Target: a volume per atom of 13.54 Å³ ± 0.02 Å³ for ScFeAu2O4 (C2/m). The setting varied is biaxial strain in the (001) plane, and each run is a PBE calculation in VASP. The available settings are limited to -1, -0.5, 0, +0.5 and +1 %.

A first calculation at 0 % returns 13.46 Å³. The current value is too low, and stretching a crystal usually gives it more volume. The search therefore continued with +0.5 %, which produced 13.55 Å³. The result falls within the tolerance, which completes the search.